## Finding a target minimum direct gap among crystals that contain aluminium

Among 15 crystals that contain aluminium, the search looks for one with a minimum direct gap of 2.55 eV (within 0.10 eV). Each candidate is calculated separately with PBEsol+D3 in GPAW.

The table below lists the formation energy of each candidate, taken from earlier calculations.

| candidate | structure | formation energy (eV/atom) |
|---|---|---|
| MgAlGaSe4 | I-4 | -0.8699 |
| AlIn2Sb2P | I-4m2 | -0.1114 |
| AlGa2As2P | Imm2 | -0.3807 |
| Al2SeS | P-3m1 | -0.7826 |
| AlO | I4/mmm | -2.3557 |
| AlIn2Sb2As | I-4m2 | -0.1183 |
| Al6AsP5 | P3m1 | -0.5432 |
| AlGaInN3 | P3m1 | -0.6391 |
| AlGaSbAs | R3m | -0.2259 |
| Al3AsP2 | P3m1 | -0.5185 |
| Al4Se3S | P3m1 | -0.7176 |
| Al4Sb3As | Amm2 | -0.1634 |
| AlCl3 | C2/m | -1.6906 |
| Al2CdS4 | spinel | -1.1158 |
| Al2PBr | R3m | -0.2540 |

Among crystals that contain aluminium, earlier results suggest that the minimum direct gap mostly falls as the formation energy rises. The search uses this to choose the next candidate.

For the first candidate, AlGa2As2P, the calculation gives 1.35 eV.

That is below the target. The next candidate therefore has a lower formation energy: Al2CdS4, at -1.1158 eV/atom, which gives 2.50 eV.

The search stops here, since this crystal is the one that was looked for.